Among 12 crystals of space group P3m1 we look for a crystal whose density of states near the Fermi level is 0.528 states/eV per atom to within 0.020 states/eV per atom. Each candidate is calculated separately with LDA, using GPAW. Before these calculations, the structures had been relaxed with a different method, r2SCAN+D3(BJ). The mean atomic mass of each candidate is known beforehand. The values are:

```
candidate,mean atomic mass (u)
TiTaSnS6,59.99
ZrTiSeS3,52.37
NbWTeSe3,106.88
TaWMoS6,72.57
Ta2WSe4S2,102.86
Zn3SiSe,60.64
GaB2PN2,25.06
ReMoSe2S2,84.04
Hf2SnTeS5,84.84
HfTaSnS6,74.50
InB2SbN2,47.70
NbSnS4,56.64
```

For crystals of space group P3m1, earlier results indicate that a higher mean atomic mass mostly goes with a higher density of states near the Fermi level. The search uses this relation. For TaWMoS6, chosen first, the result is 0.268 states/eV per atom. The value is too low. Moving to a higher mean atomic mass, we calculate NbWTeSe3, whose mean atomic mass is 106.88 u, and obtain 0.516 states/eV per atom. The search ends here after two runs: this crystal meets the target.